Which biaxial strain in the (001) plane gives Ti4Si3Ge (P2/m) the strain normal to the plane we want?

I want the strain normal to the plane of Ti4Si3Ge (P2/m) to come to -0.506 %, within 0.090 %, and I search for the biaxial strain in the (001) plane that achieves this with PET-OMat-S calculations in UPET 0.3.1. I can only run the calculations at -1, -0.5, +0.5 and +1 %, so the answer must be picked from these settings.

I start at +1 % and get -0.975 %.

The current result is too low. I use the fact that a crystal that is stretched in a plane usually gets thinner across it to choose the side, and run +0.5 %. The result is -0.478 %. Close enough: the search finishes here, after two runs in total.